For Na6CdSn2 (C2/m), the aim is a mean nearest-neighbour distance of 3.0200 Å within 0.0020 Å, reached by varying the biaxial strain in the (100) plane. The runs use PBEsol in VASP. Calculations are available only at the settings -3, -2, -1 and 0 %.

Starting at 0 %, the calculation returns 3.0329 Å. The value obtained so far is too high. Since stretching a crystal usually moves its atoms apart, the next run uses -2 %, which gives 3.0076 Å.

Following a straight line through the two latest results leads to about -1.0 %. The nearest setting, -1 %, produces 3.0190 Å. This value lies within the tolerance of the target, so the search stops here.

The following table gives all runs in the order in which they were carried out.

```
strain (%)	mean nearest-neighbour distance (Å)
0	3.0329
-2	3.0076
-1	3.0190
```